This search looks for the biaxial strain in the (010) plane that gives SiO2 (C222_1) a band gap of 5.58 eV, to within 0.01 eV. Each run is a PBEsol calculation in Quantum ESPRESSO. The possible settings are 0, +0.8, +1.6 and +2.4 %. Values between them were not calculated.

The first run, at 0 %, gives 5.61 eV. A result that is too high at an extreme setting leaves settings on one side only. The search therefore continued with +0.8 %. This run gave 5.58 eV. This is within the tolerance, and the search ended.